The question is at which biaxial strain in the (001) plane the density of SnPb4Se5 (I4/mmm) reaches 7.313 g/cm³, within 0.020 g/cm³. Calculations with SevenNet-0 in SevenNet provide the answer. Calculations are available only at -0.8, 0, +0.8 and +1.6 %, so the search is confined to these settings.

The value obtained at 0 %, the starting point, is 7.517 g/cm³. Because stretching a crystal usually lowers its density, a result that is too high points to the side of the range where +0.8 % lies, and the run at that setting gave 7.414 g/cm³. A linear estimate based on the two most recent runs places the target near +1.58 %, so the next calculation is made at +1.6 %, the closest available setting. It yields 7.313 g/cm³. That result falls within the tolerance, which brought the search to an end.